A crystal with a chosen formation energy among crystals that contain potassium

To find, among 12 crystals that contain potassium, the one with a formation energy of -1.05 eV/atom, within 0.09 eV/atom, I calculated the candidates one by one using r2SCAN in the unnamed plane-wave code. The following table gives the mean nearest-neighbour distance of all the candidates, as found in earlier calculations.

| candidate | mean nearest-neighbour distance (Å) |
|---|---|
| K3I2Cl (P-3m1) | 3.373 |
| K3Bi (Fm-3m) | 3.727 |
| KTaO3 (Amm2) | 2.139 |
| K4Cd2CS2 (P4/mmm) | 2.858 |
| K3PSe2S2 (Fmm2) | 2.501 |
| KNa2AuO2 (I4mm) | 2.197 |
| K3As5O9 (P31m) | 1.905 |
| KSrLaTeO6 (F-43m) | 2.158 |
| K2Na2H4Se3S (Cm) | 1.912 |
| K2ZnCdBi2 (P-6m2) | 3.130 |
| KHf2FeO6 (Amm2) | 2.065 |
| K3SbS4 (I-43m) | 2.661 |

The choice was guided by earlier results for crystals that contain potassium, where those with a larger mean nearest-neighbour distance mostly also have a higher formation energy. To begin with I took KSrLaTeO6, which gave -2.18 eV/atom. Since the result was below the target, I moved to K2ZnCdBi2, with a larger mean nearest-neighbour distance of 3.130 Å, and got -0.37 eV/atom. A linear estimate from the last two results gives a mean nearest-neighbour distance of roughly 2.765 Å, so I took K4Cd2CS2, the nearest of those left at 2.858 Å, and got -0.10 eV/atom. K4Cd2CS2 did not behave as the rule of thumb suggested and moved the result away from the target. Evidently the mean nearest-neighbour distance is not the whole story, and I kept going. Since the result was above the target, I moved to KNa2AuO2, with a smaller mean nearest-neighbour distance of 2.197 Å, and got -1.19 eV/atom. To bring the value up, the next candidate needed a larger mean nearest-neighbour distance, so I took K3PSe2S2 (2.501 Å), which gave -1.10 eV/atom. That makes this crystal the one being looked for, and the search stops here.